## GaAl3N4 (P3m1): finding the strain along [0001] under uniaxial stress that gives the wanted band gap

We calculate the band gap of GaAl3N4 (P3m1) with PBE0 in VASP at several values of the strain along [0001] under uniaxial stress, and stop when it reaches 5.523 eV within 0.010 eV. Before these calculations, LDA relaxes all crystal structures. At present the workflow accepts just the settings -0.8, 0, +0.8 and +1.6 %.

Our first run uses -0.8 % and returns 5.687 eV. At the outermost setting the first run gives a value that is too high. The remaining candidates all lie on one side, and the next run, with +0.8 %, gives 5.520 eV. This is within the tolerance, so the search ends.